Looking for the biaxial strain in the (001) plane that gives AlGa2As2P (I-4m2) a volume per atom of 23.398 Å³ (within 0.040 Å³). Using optB88-vdW in CP2K. Settings are limited to 0, +1, +2 and +3 %. Other values cannot be run.

First run at 0 %: 22.870 Å³.

Value too low at this point. Stretching a crystal usually gives it more volume, so we try +1 % next. The run gives 23.127 Å³.

A line through the last two points hits the target near +2.1 %. Closest option is +2 %. Got 23.376 Å³.

That is within the tolerance. We stop here.

Here are the runs in the order they were done.

```
strain (%)  volume per atom (Å³)
0                         22.870
1                         23.127
2                         23.376
```